The question is which of 11 crystals that contain calcium has a bulk modulus of 96.6 GPa, within 2.0 GPa. It is answered by calculating the bulk modulus of the candidates one by one, with PBEsol in VASP.

The volume per atom of each candidate is known from earlier calculations and is listed in the following table.

| candidate | structure | volume per atom (Å³) |
|---|---|---|
| SrCaMg4Sb4 | C2/m | 28.809 |
| Ca2SbI | R-3m | 33.430 |
| CaMoS4 | I4_1/a | 23.118 |
| SrCaS2 | P4/mmm | 24.679 |
| CaCu2SnSe4 | I-42m | 25.266 |
| Ca6SiGeO2 | Fm-3m | 20.374 |
| Ca3PbSe4 | Pm-3m | 26.249 |
| CaCdF4 | P4/mmm | 13.223 |
| SrCa2Se3 | P-3m1 | 26.814 |
| CaAlPO | P6_3mc | 17.289 |
| Ca2AlSbO6 | Fm-3m | 11.229 |

In earlier results for crystals that contain calcium, crystals with a larger volume per atom mostly showed a lower bulk modulus. Candidates are therefore picked with this trend in mind. The calculation is first made for CaCu2SnSe4, giving 54.9 GPa. A smaller volume per atom should bring the value up, so CaAlPO is chosen, with 17.289 Å³. Its result is 80.9 GPa. From the last two results, a straight line suggests a volume per atom of about 12.472 Å³. The candidate closest to this is CaCdF4, with 13.223 Å³, and a value of 97.8 GPa is found. This crystal is therefore the one that was looked for, and the search is complete.